### Crystals that contain selenium screened for a given minimum direct gap

Among 10 crystals that contain selenium, one with a minimum direct gap of 1.67 eV, within 0.10 eV, was sought. Each candidate was calculated in turn with PBE0@PBE in GPAW 26.7.0. Before these calculations, the structures had been relaxed with r2SCAN.

Each candidate's mean atomic mass, known beforehand, is given in the table below.

\begin{tabular}{lrr}
\hline
candidate & structure & mean atomic mass (u) \\
\hline
BiPSe4 & Cmcm & 93 \\
MgHgSe2 & R3m & 96 \\
HfSiSe4 & I4\_1/amd & 87 \\
Mg3Zn2CdSe6 & P3m1 & 66 \\
Tl3AsSe3 & R3m & 132 \\
K2SeOF4 & Cmcm & 31 \\
Zn2BeSeS2 & Imm2 & 47 \\
CaSe & rock salt & 60 \\
Zn3HgSe4 & P3m1 & 89 \\
MgBeSe2 & P3m1 & 48 \\
\hline
\end{tabular}

Previous results for crystals that contain selenium indicated that the minimum direct gap mostly fell as the mean atomic mass rose, those with a higher mean atomic mass having a smaller minimum direct gap. The search followed this.

The search began with Zn2BeSeS2, which gave 4.43 eV. The value was above the target. A higher mean atomic mass was needed, and Zn3HgSe4, at 89 u, gave 1.82 eV. Drawing a straight line through the last two results gave a mean atomic mass of about 91 u. BiPSe4, at 93 u, was closest among those left and gave 1.79 eV. Being too high, the result pointed to a higher mean atomic mass. MgHgSe2 (96 u) was calculated next and gave 1.71 eV. Its result matched 1.67 eV within the tolerance, which made it the crystal looked for.